Searching among crystals of space group P-4m2 for a target Debye temperature

The question in this part is which of 10 crystals of space group P-4m2 has a Debye temperature of 314.59 K, within 10.00 K, where the Debye temperature is calculated for one candidate at a time with PET-OMAD-S in UPET. The table below gives the mean nearest-neighbour distance for each candidate, taken from earlier calculations.

```
candidate   mean nearest-neighbour distance (Å)
GaAl3N4                                    1.90
CsKMgTe2                                   3.18
HgCdSe2                                    2.64
CsKMgSe2                                   2.97
Si5Sn3                                     2.51
GePbC2                                     2.07
Li2Mg2BiAs                                 2.75
SnPbC2                                     2.21
In2PN                                      2.29
Ga3InAs4                                   2.48
```

Since earlier results for crystals of space group P-4m2 show that a larger mean nearest-neighbour distance generally comes with a lower Debye temperature, this was used as a guide in the search. The search begins with CsKMgTe2, for which the calculation gives 137.58 K. As this is too low, a crystal with a smaller mean nearest-neighbour distance was needed, so Li2Mg2BiAs (mean nearest-neighbour distance of 2.75 Å) came next and gave 294.09 K. Drawing a straight line through the last two results, the target would be reached at a mean nearest-neighbour distance of about 2.69 Å, so the nearest remaining candidate, HgCdSe2 (2.64 Å), was calculated next and gives 160.92 K. Contrary to the rule of thumb, the result for HgCdSe2 went away from the target, showing that the mean nearest-neighbour distance is not all that counts, and so the search carries on. Since the result is too low, I chose a crystal with a smaller mean nearest-neighbour distance next, namely In2PN (2.29 Å), and it gives 322.05 K. This is close enough to the target of 314.59 K, so this crystal is the one that was sought, found after four runs.